## Adjusting the pressure to set the density of CoRu7 (Im-3m)

In this section, the pressure was sought at which the density of CoRu7 (Im-3m) reached 11.53 g/cm³ to within 0.02 g/cm³. The runs were made with PET-OMat-S in UPET 0.3.1. Only the settings 0, 2.5, 5, 7.5 and 10 GPa were open to calculation.

A first run was made at 5 GPa. It gave 11.65 g/cm³. The value obtained so far was too high. Since pressure raises the density, the next run used 0 GPa, which gave 11.41 g/cm³.

By a linear estimate through the last two points, the target lay at about 2.5 GPa. At 2.5 GPa, the nearest setting that could be used, the result was 11.53 g/cm³. The run at 2.5 GPa, with 11.53 g/cm³, met the target. In all, three runs had been made.